# Comparing crystals of space group I-4m2 against a target minimum direct gap

Calculations with TASK, run in VASP, are made one candidate at a time to find which of 9 crystals of space group I-4m2 reaches a minimum direct gap of 0.871 eV, within 0.100 eV. Structural relaxation was done beforehand, with r2SCAN. The known values of the mean atomic mass for all candidates are as follows.

| candidate | mean atomic mass (u) |
|---|---|
| NbInO4 | 45.29 |
| Mg2Zn3SeS4 | 45.20 |
| HfTiSi2S8 | 44.92 |
| GaIn2Sb3 | 110.77 |
| In2BP3 | 55.56 |
| AlGa4P5 | 46.07 |
| AlGa2In2Sb5 | 100.49 |
| Ga2BP3 | 40.53 |
| Al2BP3 | 26.28 |

The choice here is guided by earlier results for crystals of space group I-4m2: a higher mean atomic mass mostly comes with a smaller minimum direct gap.

1. First in line is GaIn2Sb3, with a calculated value of 0.259 eV.
2. The value falls short of the target, so the next choice is AlGa2In2Sb5, whose mean atomic mass is lower at 100.49 u. Its result is 0.796 eV.

With this result, the search has found its crystal after two runs.